For CuAgSnSe3 (Cm), the strain along [100] under uniaxial stress giving a volume per atom of 25.59 Å³ within 0.01 Å³ is sought through PBE+D3 calculations in CP2K. We considered exclusively the values -1.5, -0.75, 0, +0.75 and +1.5 %.

A first calculation at -1.5 % returns 25.32 Å³.
The value so far is too low. Since stretching a crystal usually gives it more volume, the next run uses 0 % and gives 25.45 Å³.
Linear estimation from the last two points suggests about +1.62 %, so +1.5 % is run next, yielding 25.59 Å³.
Since this matches the target of 25.59 Å³ within the tolerance, no further runs are needed.